## Surface energy among films that contain magnesium

The aim is to identify, among 9 films that contain magnesium, a crystal with a surface energy within 0.04 J/m² of 1.15 J/m². The surface energy is obtained with LDA in VASP for a single candidate at a time. Previous calculations have established the mean nearest-neighbour distance of all candidates. The values are collected in the table that follows.

\begin{tabular}{lrrr}
\hline
candidate & crystal structure & film & mean nearest-neighbour distance (Å) \\
\hline
MgSe(001) & rock salt & 5.4 Å & 2.611 \\
MgZn2S3(010) & Cm & 17.2 Å & 2.298 \\
Mg3ZnO4(11-20) & P3m1 & 8.0 Å & 1.909 \\
MgSiAs2(110) & I-42d & 10.5 Å & 2.378 \\
MgSnO3(0001) & R-3 & 18.6 Å & 2.002 \\
MgTe(10-10) & wurtzite & 4.0 Å & 2.695 \\
LaMgSi(110) & I4\_1md & 7.7 Å & 2.701 \\
MgO(110) & zinc blende & 8.0 Å & 1.909 \\
MgZn2CdO4(11-20) & P3m1 & 6.5 Å & 1.918 \\
\hline
\end{tabular}

Within films that contain magnesium, earlier calculations show that a lower surface energy mostly accompanies a larger mean nearest-neighbour distance. Candidates are chosen with this in mind. Starting with MgZn2S3(010), one obtains a surface energy of 0.67 J/m². This is too low, so a crystal with a smaller mean nearest-neighbour distance is taken next: MgZn2CdO4(11-20), whose mean nearest-neighbour distance is 1.918 Å. It gives 1.14 J/m². This crystal therefore meets the requirement, and the search ends.